For SnO2 (P4_2/mnm), we look for the biaxial strain in the (001) plane that gives a band gap of 0.52 eV within 0.01 eV, using PBE calculations in VASP. The setup permits runs at -2, -1, 0, +1 and +2 %. No intermediate or further settings enter the calculation.

We begin with a run at 0 %. It gives 0.63 eV. The result exceeds the target. We test +1 % to learn which way the value moves and get 0.56 eV. The last two runs define a line that meets the target at roughly +1.6 %. We take the nearest setting, +2 %, and get 0.50 eV. No setting meets the tolerance. The results for +1 % and +2 %, which are neighbours, bracket the target of 0.52 eV. We report +2 %, with 0.50 eV, as the closest, and linear interpolation places the target near +1.7 %.